# Search among crystals of space group P4/mmm that contain ruthenium for a target maximum atomic spin moment

Which of 12 crystals of space group P4/mmm that contain ruthenium has a maximum atomic spin moment of 1.365 μB, within 0.040 μB? To answer this, I calculated the maximum atomic spin moment of one candidate after another with PBEsol in Quantum ESPRESSO. The table below gives the mean nearest-neighbour distance of every candidate, taken from earlier calculations.

\begin{tabular}{lr}
\hline
candidate & mean nearest-neighbour distance (Å) \\
\hline
BaSr2Ru3O9 & 2.12 \\
La2AlRuO6 & 2.06 \\
La2GaRuO6 & 2.10 \\
Ca2TiRuO6 & 2.07 \\
TaRuPb2O6 & 2.12 \\
KLaRu2O6 & 2.09 \\
Sr2RuSnO6 & 2.14 \\
Co2RhRu & 2.55 \\
BaSrRu2O6 & 2.13 \\
Ba2NbRuO6 & 2.15 \\
BaRu3Pb2O9 & 2.13 \\
V2FeRu & 2.50 \\
\hline
\end{tabular}

To choose among the candidates, I relied on earlier results for crystals of space group P4/mmm that contain ruthenium: in these, the maximum atomic spin moment is mostly larger where the mean nearest-neighbour distance is larger.

The maximum atomic spin moment of BaSr2Ru3O9, the first candidate, is 0.996 μB. Because this is too low, I picked Ba2NbRuO6 next, with a larger mean nearest-neighbour distance (2.15 Å). The calculation yields 0.591 μB. This does not follow the rule of thumb: Ba2NbRuO6 lies further from the target. The mean nearest-neighbour distance alone therefore does not decide the result, and I continued. Since the result falls short of the target, the next candidate has a larger mean nearest-neighbour distance. I took V2FeRu (2.50 Å) and obtained 1.337 μB. The search therefore ends here, with this crystal as the one sought.